# Searching among crystals of space group P6_3/mmc for a crystal with a given minimum optical phonon frequency

The task is to pick from 8 crystals of space group P6_3/mmc one whose minimum optical phonon frequency is 10.50 cm⁻¹, to within 0.50 cm⁻¹. I run PBE+D3(BJ) calculations in VASP 6.6.1 for one candidate after another. From earlier calculations, the candidates have the following bulk moduli.

| candidate | bulk modulus (GPa) |
|---|---|
| MoS2 | 62.7 |
| GaS | 35.6 |
| GaTe | 27.3 |
| InS | 30.0 |
| WS2 | 66.1 |
| InSe | 26.5 |
| GaSe | 31.1 |
| WSe2 | 57.7 |

Among crystals of space group P6_3/mmc, a higher bulk modulus has mostly gone with a higher minimum optical phonon frequency in earlier results, and this guides my choice.

First I calculate MoS2: 37.03 cm⁻¹. Too high. I move to a lower bulk modulus and choose InSe (26.5 GPa), which gives 10.47 cm⁻¹. This crystal meets the requirement, and the search ends.